Out of 9 crystals of space group Amm2, which one has a bulk modulus of 179.6 GPa, to within 5.0 GPa? I calculated the candidates one by one with PET-OMat-S in UPET. The table below lists the mean nearest-neighbour distance of each candidate, as known from earlier calculations.

```
candidate      mean nearest-neighbour distance (Å)
Cd3CoSeS3                                   2.4626
Co5RhMo2                                    2.5133
Zr3Ti5N4                                    2.1310
In2NiCu2Ag3                                 2.7357
Ca2CdPd                                     3.0022
Fe4NiCu2Pt                                  2.5370
MnFeCoNi9                                   2.4757
MgZr2In2CdNi4                               2.6249
CoNi2Cu3P3                                  2.2853
```

In crystals of space group Amm2, the mean nearest-neighbour distance and bulk modulus have tended to move in opposite directions in earlier results: a larger mean nearest-neighbour distance mostly means a lower bulk modulus. That guides the search.

The first candidate, Ca2CdPd, gives 35.7 GPa.

That is too low, so the next candidate should have a smaller mean nearest-neighbour distance: Cd3CoSeS3, with 2.4626 Å. It gives 52.4 GPa.

Since the result is too low, I moved to a crystal with a smaller mean nearest-neighbour distance, namely Zr3Ti5N4 (2.1310 Å), which gives 182.7 GPa.

This crystal matches the target within tolerance, which ends the search.